For Ge4Te3S (single layer), the biaxial strain in its plane is varied until the minimum direct gap equals 2.199 eV within 0.008 eV. Each run uses PBE0@PBE in GPAW. The geometries had been relaxed with PBE before the present calculations. Runs are possible only at the following settings: 0, +0.8, +1.6 and +2.4 %.

The first run, at +1.6 %, gives 2.160 eV. The value is too low. With a single run the direction is unknown, so a second run follows at 0 %, giving 2.028 eV. A straight line through the two latest results gives about +2.07 %. The nearest setting that can be used is +2.4 %. It gives 2.196 eV. This meets the target of 2.199 eV within the tolerance, and the search is complete after three runs.

All runs are collected in the following table in chronological order.

```
strain (%),minimum direct gap (eV)
1.6,2.160
0,2.028
2.4,2.196
```